### Finding the strain along [1-100] under uniaxial stress that gives Ru (hcp) the wanted density

At which strain along [1-100] under uniaxial stress does the density of Ru (hcp) reach 11.944 g/cm³, within 0.010 g/cm³? We answer this with calculations using PET-OMat-S in UPET. The available settings are 0, +1.2, +2.4 and +3.6 %, and runs can only be done at these values.

For a start, we try 0 %, which gives 12.189 g/cm³.

Our result is too high, so we need to move the setting. We know that stretching a crystal usually lowers its density. That points us to +2.4 %, which gives 12.030 g/cm³.

Following a straight line through the last two runs, the target should be at about +3.7 %. So we try +3.6 %, the nearest available setting, and get 11.947 g/cm³.

We have hit the target of 11.944 g/cm³ closely enough, so no more runs are needed. In total the search took three runs.